The problem is to find the strain along [001] under uniaxial stress at which the mean nearest-neighbour distance of YPtBi (half-Heusler) reaches 2.9258 Å, within 0.0005 Å. Calculations with PW91 in Quantum ESPRESSO are used to answer it. Runs may be carried out at -0.8, 0, +0.8 and +1.6 %, and at no other settings.

A first calculation at 0 % gives a value of 2.9224 Å. As the value found so far is too low and stretching a crystal usually moves its atoms apart, the search continues with +0.8 %. The result at this setting is 2.9255 Å. This value is close enough to 2.9258 Å, and the search is complete after two runs.